### Which of the crystals of space group Cmc2_1 has the wanted maximum zone-centre phonon frequency without LO shift

Search among 12 crystals of space group Cmc2_1 for a maximum zone-centre phonon frequency without LO shift of 185 cm⁻¹, tolerance 20 cm⁻¹. Each candidate run separately with MACE-MPA-0 in MACE. The table lists the bulk modulus for each candidate. These values come from earlier calculations.

| candidate | bulk modulus (GPa) |
|---|---|
| Ge2N2O | 81 |
| Ba2PbAs2 | 31 |
| Ba2CaAs2 | 29 |
| LaTaTe4 | 38 |
| BaCa2P2 | 40 |
| RuMo2N3 | 342 |
| RbKTe3 | 13 |
| Li2SnO3 | 54 |
| MoAsP | 152 |
| Sc2HfO5 | 155 |
| ZrTa3Si4 | 179 |
| Sr2YInSe5 | 35 |

Among crystals of space group Cmc2_1, earlier results link a higher bulk modulus to a higher maximum zone-centre phonon frequency without LO shift in most cases. The choice follows this.

1. Began with Sr2YInSe5, which gives 251 cm⁻¹.
2. Over target, so lower bulk modulus next. Candidate RbKTe3, bulk modulus 13 GPa. Result: 147 cm⁻¹.
3. Linear estimate: bulk modulus near 21 GPa. Nearest remaining candidate is Ba2CaAs2, at 29 GPa. Got 198 cm⁻¹.

So this crystal meets the target of 185 cm⁻¹. Search finished after three runs.